The aim was to find which of 16 crystals that contain sulfur had a maximum zone-centre phonon frequency without LO shift of 901.13 cm⁻¹, within 6.00 cm⁻¹. The maximum zone-centre phonon frequency without LO shift was calculated for one candidate at a time with MACE-MPA-0+D3(BJ) in MACE. Earlier calculations had already given the mean nearest-neighbour distance for every candidate, as shown in the following table.

| candidate | structure | mean nearest-neighbour distance (Å) |
|---|---|---|
| Mg2CdSeS2 | Cmc2_1 | 2.4788 |
| ZrPtS4 | P-3m1 | 2.4767 |
| TiSnS4 | P3m1 | 2.4994 |
| Sn4SeS7 | P3m1 | 2.5848 |
| InBi3S6 | R3m | 2.7181 |
| W2Mo2SeS7 | Cm | 2.4128 |
| ZrHfSe2S2 | P-3m1 | 2.6125 |
| GaTlSeS | P3m1 | 2.5367 |
| Hf5SeS9 | P3m1 | 2.5436 |
| HfPtSe3S | Pm | 2.5024 |
| HfSn2S6 | C2/m | 2.5578 |
| HfTiS4 | P-3m1 | 2.4790 |
| Sn3Se2S4 | P-1 | 2.5985 |
| B2S3 | P3_121 | 1.8064 |
| HfTiS4 | I4_1/amd | 2.2786 |
| AsS2 | C2/m | 2.1896 |

Among crystals that contain sulfur, a larger mean nearest-neighbour distance mostly went with a lower maximum zone-centre phonon frequency without LO shift in earlier results, and the search made use of this.

The first calculation, for Hf5SeS9, gave a maximum zone-centre phonon frequency without LO shift of 331.78 cm⁻¹. Being too low, this pointed to a crystal with a smaller mean nearest-neighbour distance. The choice was B2S3, with 1.8064 Å, and it gave 902.83 cm⁻¹. With this, the crystal matching 901.13 cm⁻¹ had been found, after two runs.